Here the biaxial strain in the (010) plane is varied until the in-plane stress of Si2SnO6 (C2) comes to -1.267 GPa, allowing 0.200 GPa either way. Each run is a MACE-MPA-0 calculation in MACE. Of all the settings one might want, only -2.4, -1.2, +1.2 and +2.4 % can actually be computed.

At +1.2 % the result is 1.068 GPa. Here it helps to recall that more stretching needs more tensile stress. The value is currently too high, so the next run uses -2.4 % and gives -2.443 GPa. A straight line through the last two runs reaches the target at about -1.2 %. The nearest available setting is -1.2 %, which gives -1.162 GPa. That is within tolerance of the target, so the search stops here.